**Screening crystals that contain chlorine for a target maximum zone-centre phonon frequency without LO shift**

Here is how I searched 15 crystals that contain chlorine for a maximum zone-centre phonon frequency without LO shift of 583.40 cm⁻¹, within 20.00 cm⁻¹. The runs used PBEsol in VASP, one candidate at a time. The table lists the volume per atom of every candidate. These values come from earlier calculations.

```
candidate                   volume per atom (Å³)
CsZnCl3 (cubic perovskite)                 24.37
Ca3SbCl3 (Pm-3m)                           29.17
Cs2PbCl6 (Fm-3m)                           31.44
SrCaPCl (P4/mmm)                           26.17
K2CdHgCl6 (P4/mmm)                         28.08
CsAuCl3 (I4/mmm)                           29.03
Cs2TiCl6 (Fm-3m)                           29.28
K3BrCl2 (I4/mmm)                           32.13
Na6Te2ClO8F (Fm-3m)                        17.29
CsPbIBrCl (Pmmm)                           41.45
CsCuCl2 (Cmcm)                             25.71
Rb2SnBr4Cl2 (I4/mmm)                       31.84
AlCuCl4 (P-42c)                            24.06
Cs2TiBr3Cl3 (R3m)                          31.52
BaSrNCl (R3m)                              24.75
```

Earlier results for crystals that contain chlorine show that those with a larger volume per atom mostly have a lower maximum zone-centre phonon frequency without LO shift. I used that to pick the next candidate.

1. I started with BaSrNCl, which gave 378.35 cm⁻¹.
2. The result was below the target. So I went to a smaller volume per atom and chose AlCuCl4 (24.06 Å³). That gave 499.68 cm⁻¹.
3. Too low. Next was Na6Te2ClO8F, with a smaller volume per atom of 17.29 Å³. The result was 801.97 cm⁻¹.

The search came up empty after three runs. For a target of 583.40 cm⁻¹, the results and the search rule say the volume per atom should lie between 17.29 Å³ and 24.06 Å³. No untried candidate does. AlCuCl4 was the closest, at 499.68 cm⁻¹.